Which of 10 crystals that contain magnesium has a density of 1.6 g/cm³, within 0.1 g/cm³? Runs with PBE in the unnamed plane-wave code test one candidate at a time. Each candidate's mean atomic mass is already available:

```
candidate         mean atomic mass (u)
MgH2 (fluorite)                      9
MgCd2SO2 (P4mm)                     52
CaMg6V (Amm2)                       30
MgH2 (P4/mmm)                        9
MgSnO2 (P4/mmm)                     44
Mg2Si3N3 (Fmmm)                     22
Mg2BeS3 (Cmc2_1)                    26
Mg7Se (P-6m2)                       31
Mg4SiS2 (I4/mmm)                    27
MgGe2 (C2/m)                        57
```

Earlier results for crystals that contain magnesium show a trend. Those with a higher mean atomic mass mostly have a higher density. This guides the choice of candidates.

First candidate: CaMg6V. Its density comes out at 2.1 g/cm³.

The last result is too high, so the search moves to a lower mean atomic mass. Mg2Si3N3 (22 u) gives 2.3 g/cm³.

The result for Mg2Si3N3 moved away from the target. This goes against the rule of thumb. So the mean atomic mass is not all that counts. The search goes on. Since the result is too high, we turn to a lower mean atomic mass and take MgH2 (fluorite) (9 u). It gives 1.6 g/cm³.

This is the crystal we were looking for. No further candidate is needed.